### Screening of crystals that contain tin for a specified Drude plasma energy

Which of 9 crystals that contain tin has a Drude plasma energy of 5.59 eV, within 0.07 eV? Candidates are calculated one by one, using PBE in VASP 6.6.1. The table below lists the Fermi velocity of every candidate, as obtained in earlier calculations.

| candidate | mean Fermi velocity (×10⁵ m/s) |
|---|---|
| CuAuSnBi (P3m1) | 7.75 |
| SnSb (I4mm) | 11.83 |
| CuAgSnBi (P3m1) | 8.19 |
| NiAuSnBi (P3m1) | 7.07 |
| CoCuSnBi (P3m1) | 4.58 |
| SnSb (rock salt) | 13.13 |
| CuAuSnSb (P3m1) | 7.74 |
| LiAg2Sn (Heusler) | 11.57 |
| MgAuSn (half-Heusler) | 9.70 |

For crystals that contain tin, previous results indicate that the Drude plasma energy is mostly higher where the Fermi velocity is higher. The choice of the next candidate follows this trend.

The first candidate is LiAg2Sn, with a Drude plasma energy of 6.69 eV.

Being too high, this points towards a lower Fermi velocity. The candidate CuAgSnBi, with a Fermi velocity of 8.19 ×10⁵ m/s, gives 6.63 eV.

The value exceeds the target. We therefore moved to CoCuSnBi, whose Fermi velocity is lower at 4.58 ×10⁵ m/s, and obtained 4.62 eV.

The last two results, joined by a straight line, point to a Fermi velocity of about 6.32 ×10⁵ m/s. NiAuSnBi, with 7.07 ×10⁵ m/s, is the closest remaining candidate and gives 5.95 eV.

Outcome: no match found. The guiding rule, taken together with the results so far, places the Fermi velocity of the required crystal between 4.58 ×10⁵ m/s and 7.07 ×10⁵ m/s. No untried candidate lies in that interval. Closest result recorded: NiAuSnBi, with 5.95 eV.